Looking for the biaxial strain in the (001) plane that gives GaAl3N4 (P-43m) a mean nearest-neighbour distance of 1.887 Å (within 0.001 Å). Using r2SCAN in VASP. The available settings are -2, -1, 0, +1 and +2 %. Nothing in between can be run.

First run at 0 %: 1.899 Å. −1 % is next, because stretching a crystal usually moves its atoms apart and the value so far is too high. It gives 1.893 Å. From a straight line through the last two results: about −2.0 %. Nearest setting, −2 %, gives 1.887 Å. That is within the tolerance. We stop here.